**Finding the strain along [0001] under uniaxial stress at which GeSnSe4 (P-3m1) reaches a given density**

In this exercise, the strain along [0001] under uniaxial stress is varied until the density of GeSnSe4 (P-3m1) equals 5.66 g/cm³ within 0.01 g/cm³. The values are calculated with rev-vdW-DF2 using VASP 6.6.1. Only the settings -2.4, -1.2, 0, +1.2 and +2.4 % may be used for runs. Intermediate values are not accessible.

The first run, at 0 %, gives 5.75 g/cm³. Because stretching a crystal usually lowers its density, a result that is too high tells us on which side of the current setting to look. The next run uses +2.4 % and yields 5.66 g/cm³. This agrees with the target within the tolerance, and the search concludes.